# Screening crystals that contain tin by maximum zone-centre phonon frequency without LO shift

Which of these 9 crystals that contain tin has a maximum zone-centre phonon frequency without LO shift of 702.45 cm⁻¹, within 20.00 cm⁻¹? We find out by calculating one candidate after another with PET-OMat-S in UPET 0.3.1.

The table lists the bulk modulus of every candidate, taken from earlier calculations.

| candidate | structure | bulk modulus (GPa) |
|---|---|---|
| Zn2SnTe2Se | P-3m1 | 51 |
| Si9SnC2 | Cm | 99 |
| ZrGeSnC | P3m1 | 85 |
| SnPb2Se2S | Immm | 48 |
| Mg3SnTe2S2 | P4/mmm | 47 |
| Zr3Sn3N8 | R-3m | 172 |
| NiAg2Sn | Pm | 83 |
| CoAgSn2 | Pmn2_1 | 64 |
| Sn2PN | R-3m | 92 |

In earlier results for crystals that contain tin, bulk modulus and maximum zone-centre phonon frequency without LO shift mostly rise together: a higher bulk modulus, a higher maximum zone-centre phonon frequency without LO shift. That tells us where to look.

We start with CoAgSn2, which gives 229.62 cm⁻¹. The result is below the target, so we move to a higher bulk modulus. Zr3Sn3N8 has 172 GPa and gives 749.20 cm⁻¹. Above target. Next is Si9SnC2, with a lower bulk modulus of 99 GPa. Result: 711.45 cm⁻¹. This crystal meets the condition, and the search ends here.